We determine the biaxial strain in its plane at which the electron affinity of Ge2TeSe (single layer) reaches 3.95 eV, within 0.01 eV, using rev-vdW-DF2 calculations in VASP. Calculations are available only at 0, +0.5, +1 and +2 %.

At +1 %, the first calculation yields 3.89 eV. A single run leaves the direction open, and the value is below the target. We therefore calculate at +0.5 % as well and obtain 3.87 eV. The linear estimate from the last two runs places the target near +2.50 %. We run at +2 %, the closest available setting, and obtain 3.95 eV. The result meets the target of 3.95 eV within the tolerance, ending the search after three runs.